Thickness of a film with (001) faces and the mean nearest-neighbour distance of Ta (bcc)

This section asks one question. What thickness of a film with (001) faces gives Ta (bcc) a mean nearest-neighbour distance of 2.746 Å, within 0.004 Å? Runs with PET-OMat-S in UPET settle it. The calculations can be done at 4.9, 9.8, 14.8 and 19.7 Å only.

At 19.7 Å, the first run yields 2.829 Å. The search started from an extreme setting. That run gave a value that was too high. All remaining settings therefore lie on one side. The next choice was 14.8 Å, which gave 2.816 Å. The direction was right, the step too short. A run at 4.9 Å goes further and gives 2.749 Å. The value falls within the tolerance. The search took three runs in all.